Aim: find the share of N replaced by P at which BN (wurtzite) has a volume per atom of 8.51 Å³, within 0.30 Å³, using PBEsol in VASP. Runs are possible only at 0, 12.5, 50, 87.5 and 100 %.

At 100 %, the first run gives 11.55 Å³. Because the first run already sits at the end of the available range and its result is too high, the search continues on the one remaining side with 87.5 %, which yields 10.79 Å³.

A straight line through the last two runs reaches the target at about 50 %. The nearest available setting, 50 %, gives 8.58 Å³. That is close enough to the target of 8.51 Å³, and the search stops after three runs.